I want to find, among 13 crystals that contain barium, one with a formation energy of -2.567 eV/atom within 0.100 eV/atom. Each candidate is calculated separately with PBEsol in GPAW.

Earlier calculations give the volume per atom of each candidate, as listed below.

```
candidate   structure  volume per atom (Å³)
BaZr2PbO6          Cm                  14.5
Ba3Hf2TiO9     P4/mmm                  13.9
BaLu2Ti         P-6m2                  28.1
Ba2HfTiO6        Pmm2                  13.7
Ba3Ru2PbO9      P-3m1                  14.2
BaCu2Se2       I4/mmm                  20.7
BaMgAsCl       P4/nmm                  28.7
Ba2PCl           R-3m                  34.2
Ba2TaFeO6      P4/mmm                  13.3
BaNa2S2         P-3m1                  26.5
Ba2ZrPbO6      P4/mmm                  15.1
Ba2TaAlO6       Fm-3m                  12.6
Ba2VSiS6        P-3m1                  21.3
```

I choose using a trend from earlier results for crystals that contain barium: where the volume per atom is larger, the formation energy is mostly higher as well.

1. The first candidate is Ba3Hf2TiO9. Its formation energy is -3.321 eV/atom.
2. Too low. I move to a larger volume per atom and choose BaCu2Se2 (20.7 Å³), which gives -0.880 eV/atom.
3. I draw a straight line through the last two results. It meets the target at a volume per atom near 16.0 Å³, so I take Ba2ZrPbO6, with 15.1 Å³, and get -2.584 eV/atom.

With this I have found the crystal for the target of -2.567 eV/atom after three runs.